The search covers 8 crystals that contain indium, with the goal of a minimum direct gap of 0.5 eV to within 0.1 eV. Candidates are calculated one by one with r2SCAN as implemented in VASP 6.6.1. The crystal structures were relaxed beforehand with a different method, PBE. Each candidate's mean atomic mass is known beforehand and appears in the following table.

| candidate | mean atomic mass (u) |
|---|---|
| Y4Sc2AlInN8 (Pm) | 44 |
| InHF2 (P4/mmm) | 38 |
| AlGaIn2As4 (Pm) | 78 |
| Al2In2Sb2AsP (Pmm2) | 79 |
| Li2GaInO4 (P-6m2) | 33 |
| AlIn2As2P (Cm) | 73 |
| AlIn5N6 (P3m1) | 57 |
| GaIn3O6 (R3) | 51 |

Earlier results for crystals that contain indium indicate that the mean atomic mass and the minimum direct gap mostly move in opposite directions. Candidates with a higher mean atomic mass are therefore expected to have a smaller minimum direct gap.

The calculation for InHF2, the first candidate, gives 2.9 eV.

Because the last result is too high, the search moves to a crystal with a higher mean atomic mass, namely Al2In2Sb2AsP (79 u). The result is 0.5 eV.

This crystal meets the target of 0.5 eV within the tolerance, and the search ends after two runs.